This section searches 13 crystals of three elements for a band gap of 2.49 eV within 0.10 eV, calculating one candidate after another with PBE in GPAW 26.7.0 with local orbitals. Crystal structures were relaxed beforehand with PBEsol.

Known mean atomic mass of the candidates:

```
candidate,mean atomic mass (u)
MgZn2Se3 (Imm2),65
ZnCd3Te4 (P-43m),114
Al2InAs3 (Imm2),66
Ga4AsP3 (P-4m2),56
Zn3CdTe4 (P-43m),102
Zn3TeN4 (Pmn2_1),47
AlInO3 (R3c),38
InPdSn2 (P-3m1),115
SiGeO4 (I4_1md),27
Zn4SeS3 (P-43m),55
CoRe6Mo (P-6m2),159
NbW3O8 (C222),64
HfPbO3 (I4/m),87
```

Rule from earlier results, limited to crystals of three elements: a higher mean atomic mass mostly goes with a smaller band gap. This rule guides the choice. Calculation begins with HfPbO3, which gives 2.33 eV. The result falls short of the target. The next candidate has a lower mean atomic mass: MgZn2Se3 (65 u), giving 1.70 eV. Contrary to the guide, MgZn2Se3 moves the result away from the target. The mean atomic mass is therefore not the only factor, and the search goes on. Since the value lies below the target, AlInO3 is chosen for its lower mean atomic mass of 38 u. It yields 2.43 eV. This crystal is the one sought, and the search ends after three runs.